## Finding a crystal with a given mean nearest-neighbour distance among crystals of space group R3m

The search ran over 15 crystals of space group R3m, looking for a mean nearest-neighbour distance of 2.760 Å within 0.030 Å. Candidates were calculated one after another with SevenNet-l3i5 in SevenNet 0.13.0. The table below gave the mean atomic mass of each candidate, known before the search started.

| candidate | mean atomic mass (u) |
|---|---|
| Li4CuAgSb2 | 55.34 |
| Cs2SnI3Br3 | 111.66 |
| SbAs | 98.34 |
| SiGe3 | 61.49 |
| ZnCdO2 | 52.45 |
| ZrAgS2 | 65.80 |
| TiAgS2 | 54.96 |
| InCuO2 | 52.59 |
| Mn2TeS | 67.38 |
| AlGaSbAs | 73.35 |
| Ti3V2CN4 | 31.35 |
| Cs2TiI3Br3 | 103.79 |
| Zn3BeTeS3 | 53.62 |
| Cu4Ag3Pt | 96.61 |
| TaWC | 125.60 |

We relied on a trend from earlier results for crystals of space group R3m: a higher mean atomic mass mostly came with a larger mean nearest-neighbour distance. Our first calculation was for TiAgS2 and gave a mean nearest-neighbour distance of 2.535 Å. To bring the value up, the next pick had a higher mean atomic mass. It was AlGaSbAs, whose mean atomic mass was 73.35 u, and the result was 2.529 Å. Against the rule, AlGaSbAs ended up further from the target, a reminder that mean atomic mass was not everything. We carried on. With the result below the target, we chose SbAs, which had a higher mean atomic mass at 98.34 u, and got 2.754 Å. So this was the crystal we had been looking for.